Which strain along [010] under uniaxial stress gives GeSn (Imm2) the wanted mean nearest-neighbour distance

PET-OMAD-S calculations in UPET 0.3.1 are used to find the strain along [010] under uniaxial stress that gives GeSn (Imm2) a mean nearest-neighbour distance of 2.6124 Å. A result within 0.0006 Å counts as a match. Calculations can be run at 0, +1.2, +2.4 and +3.6 % and at no other settings.

The search starts at +1.2 %. The result there is 2.6105 Å. The value so far is too low. It is known that stretching a crystal usually moves its atoms apart. The next setting is therefore +3.6 %. It gives 2.6164 Å. The last two points, joined by a straight line, meet the target at about +2.0 %. The closest setting on offer is +2.4 %. There the value is 2.6136 Å. +1.2 % and +2.4 % are neighbouring settings. The target of 2.6124 Å lies between their results. Neither result is within the tolerance. The closer one is +2.4 %, with 2.6136 Å. A straight line between the two results reaches 2.6124 Å at about +1.9 %.